Calculations with WC, run in ABINIT 10.8.3, are made one candidate at a time to find which of 14 crystals that contain hafnium reaches a band gap of 1.807 eV, within 0.100 eV. All geometries had been relaxed with r2SCAN prior to the calculations reported here.

Each candidate is listed here with its mean atomic mass, which needs no new calculation.

```
candidate,structure,mean atomic mass (u)
HfNbCN,P4/mmm,74.4
HfVMo2N4,Pmm2,59.7
Hf2GeN4,P-3m1,69.4
HfTi2Pb3O9,Pm,69.3
Sr2HfTiO6,P4/mmm,49.8
SrHfO3,I4/mcm,62.8
HfGeO3,cubic perovskite,59.8
Zr2HfTiO8,I-42m,44.7
HfTiO4,P4/mmm,48.4
ZrHfTiN3,P3m1,59.9
Hf3TiNb2N6,P-3m1,71.1
ZrHf3Nb2N6,P-3m1,74.7
HfSnO4,P4/mmm,60.2
HfTiO4,I-4m2,48.4
```

Earlier results indicate that, for crystals that contain hafnium, the band gap is mostly smaller where the mean atomic mass is higher. The choice of candidates follows this pattern.

1. The search begins with Hf2GeN4. Its band gap is 0.524 eV.
2. To bring the value up, the search moves to a lower mean atomic mass. With 59.8 u, HfGeO3 is chosen, and it gives 1.456 eV.
3. Next comes HfVMo2N4, whose mean atomic mass of 59.7 u is closest to the linear estimate of 56.2 u. Its result is 0.000 eV.
4. Against expectation, HfVMo2N4 gives a value further from the target, so the mean atomic mass is only part of the picture. The search continues. Since the value is too low, we turn to Zr2HfTiO8, with a lower mean atomic mass of 44.7 u. The result is 3.476 eV.
5. A linear estimate from the last two results places the target near a mean atomic mass of 51.9 u. The closest remaining candidate is Sr2HfTiO6 (49.8 u), which yields 1.828 eV.

The result is close enough to 1.807 eV, so this crystal is the one the search was looking for.